Using HSE03 in VASP, the band gap is calculated for candidates from a set of 11 crystals with the half-Heusler structure, one after another, until one reaches 1.01 eV within 0.06 eV. The crystal structures were relaxed beforehand with a different method, PBEsol.

Before the search, the mean atomic mass of all candidates is known. The values are given below.

```json
[
  {"candidate": "LuNiSb", "mean atomic mass (u)": 118},
  {"candidate": "TiPdSi", "mean atomic mass (u)": 61},
  {"candidate": "LuPdSb", "mean atomic mass (u)": 134},
  {"candidate": "LiMgAs", "mean atomic mass (u)": 35},
  {"candidate": "HfNiSi", "mean atomic mass (u)": 88},
  {"candidate": "LiZnN", "mean atomic mass (u)": 29},
  {"candidate": "TiPdGe", "mean atomic mass (u)": 76},
  {"candidate": "HfNiGe", "mean atomic mass (u)": 103},
  {"candidate": "TiNiSi", "mean atomic mass (u)": 45},
  {"candidate": "ZrPtGe", "mean atomic mass (u)": 120},
  {"candidate": "HfPdSi", "mean atomic mass (u)": 104}
]
```

Earlier results for crystals with the half-Heusler structure indicate that the mean atomic mass and the band gap mostly move in opposite directions. Candidates with a higher mean atomic mass are therefore expected to have a smaller band gap. For the first candidate, LiZnN, the calculated band gap is 1.76 eV. The value exceeds the target. The next choice is TiPdGe, which has a higher mean atomic mass of 76 u, and the calculation gives 0.85 eV. A straight line through the last two results places the target at a mean atomic mass of about 68 u. Of the remaining candidates, TiPdSi comes nearest, with 61 u, and it gives 0.99 eV. This is close enough to the target of 1.01 eV, and the search among the crystals ends here.